We ask at which strain along [110] under uniaxial stress the volume per atom of SrSe (rock salt) reaches 29.390 Å³, within 0.020 Å³. We answer this with PBEsol calculations in Quantum ESPRESSO. Calculations are available only at -2.4, -1.6, -0.8 and 0 %.

We start at 0 %. This gives 29.724 Å³.

The current result is too high. It is known that stretching a crystal usually gives it more volume. This points to -0.8 %, which yields 29.614 Å³.

Fitting a straight line to the last two points gives roughly -2.43 %. The nearest setting we can use is -2.4 %. It returns 29.391 Å³.

The target, 29.390 Å³, is thus met within the tolerance. In total the search took three runs.